For YSc2InO6 (R32), the pressure yielding a lattice parameter c of 13.38 Å to within 0.03 Å is sought. PBEsol calculations with VASP are used for this purpose. Calculations were restricted to 0, 4, 8 and 16 GPa.

At 0 GPa, a value of 13.73 Å is obtained. The value obtained so far was too high. Since pressure usually shortens the lattice parameters, the search was moved to 4 GPa, where 13.54 Å was obtained. Linear estimation based on the last two runs gives a setting of about 7.4 GPa. The run at 8 GPa, the closest available, results in 13.37 Å. This result is within the tolerance, so the search was concluded.